## Which of the crystals that contain copper reaches a given maximum atomic spin moment

Which of 15 crystals that contain copper has a maximum atomic spin moment of 3.8 μB, within 0.2 μB? This is answered by calculating the maximum atomic spin moment of one candidate at a time, with PBE+U in VASP 6.6.1.

Previous calculations provide the volume per atom of each candidate. They are summarised in the table below.

```
candidate,structure,volume per atom (Å³)
Gd2HfCu9,R-3m,16.4
MnNiCu2F7,Imma,12.7
LuNiCuO4,C2/c,10.7
Eu2Cu3As2P2,Ibam,19.5
Rb2NiCuF6,Fm-3m,14.2
VNiCuF6,P4_2nm,12.3
CoCu2F5,C2/c,12.3
Ca2Fe2CuO5,Cmmm,12.7
Gd3Ga4Cu8,P6_3mc,16.7
FeNiCu2O4,P2/c,11.5
FeCuGe2O6,C222,16.5
MnCdCuF6,P-31c,13.8
NiCuSi2O6,C2/c,11.1
Fe2CuF6,P4_2/mnm,12.4
V4FeCuO12,C2,14.1
```

For crystals that contain copper, the volume per atom and the maximum atomic spin moment have mostly risen together in earlier results. Those with a larger volume per atom tend to have a larger maximum atomic spin moment, and this guides the choice. The first candidate is Gd3Ga4Cu8, and its maximum atomic spin moment comes out as 7.0 μB. To bring the result down, the search picks a crystal with a smaller volume per atom: VNiCuF6 (12.3 Å³). It gives 2.2 μB. Drawing a straight line through the last two points gives a volume per atom of roughly 13.8 Å³ for the target, and the nearest remaining candidate, MnCdCuF6 (13.8 Å³), yields 4.6 μB. Too high, so the next choice is MnNiCu2F7, whose volume per atom is smaller (12.7 Å³). The result is 4.5 μB. The last result is too high, so a crystal with a smaller volume per atom is next: Fe2CuF6, whose volume per atom is 12.4 Å³. It gives 3.8 μB. This is the crystal that was looked for, found after five runs.